Search over biaxial strain in the (001) plane for a chosen strain normal to the plane of CoNiRuSi6 (Imm2)

The question is which biaxial strain in the (001) plane brings the strain normal to the plane of CoNiRuSi6 (Imm2) to 0.5 %, within 0.1 %. Each run uses PBE in VASP. Available settings for runs: -1, -0.5, +0.5 and +1 %, and none in between.

The search starts at +1 % and gets -1.1 %. The current value is too low. As a crystal that is stretched in a plane usually gets thinner across it, the search steps to -0.5 % and obtains 0.5 %. That meets the target of 0.5 % within tolerance. The search stops here, after two runs.